# Finding a crystal with a set density among crystals that contain oxygen

Target: a density of 5.77 g/cm³, with a tolerance of 0.20 g/cm³. Candidates: 14 crystals that contain oxygen. Each is calculated in turn with PBEsol in VASP. The mean atomic masses of all candidates are available beforehand and listed here:

| candidate | mean atomic mass (u) |
|---|---|
| HfO2 (P-43m) | 70.16 |
| CrO2 (rutile) | 28.00 |
| CoO (WC type) | 37.47 |
| SrO (wurtzite) | 51.81 |
| SnO2 (Cm) | 50.24 |
| Hf2Pd2Se2Br2O3 (P6mm) | 85.05 |
| Y2Hf3O9 (P1) | 61.23 |
| MgO (NiAs type) | 20.15 |
| As2O3 (Fd-3m) | 39.57 |
| SrHfO3 (cubic perovskite) | 62.82 |
| Ta2O5 (Pmmm) | 63.13 |
| Nb3O (Pm-3n) | 73.68 |
| TiO2 (P2_1/m) | 26.62 |
| SrO (WC type) | 51.81 |

The choice is guided by earlier results for crystals that contain oxygen, where a higher mean atomic mass mostly went along with a higher density.

The calculation for SrHfO3, our first candidate, gives a density of 7.60 g/cm³. The last value is too high. A lower mean atomic mass points to SnO2, at 50.24 u, which gives 6.07 g/cm³. The value is above the target. A lower mean atomic mass is therefore sought, and As2O3 (39.57 u) is calculated next, giving 4.02 g/cm³. The search ends here without a match. Going by the results so far and the rule that guided the search, the crystal we want should have a mean atomic mass between 39.57 u and 50.24 u, but none of the untried candidates falls in that range. The closest result came from SnO2, at 6.07 g/cm³.